### Tuning the lattice parameter a of Na2S (antifluorite) by pressure

For Na2S (antifluorite), the question is which pressure gives a lattice parameter a of 6.38 Å within 0.02 Å. Each run is a PBEsol calculation in Quantum ESPRESSO. Calculations are available only at 0, 1.5, 3 and 6 GPa.

The search begins at 0 GPa with a result of 6.51 Å. So far the value is too high. It is known that pressure usually shortens the lattice parameters. Accordingly 3 GPa is tried next and yields 6.33 Å. By linear estimate from the last two runs, the target lies near 2.2 GPa. The run at 1.5 GPa, the closest setting available, gives 6.41 Å. Neither 1.5 GPa nor 3 GPa, two neighbouring settings, gives a result within the tolerance, although the target of 6.38 Å lies between them. Setting 1.5 GPa is closer, with 6.41 Å. The target would be reached at about 2.1 GPa on a straight line between the two.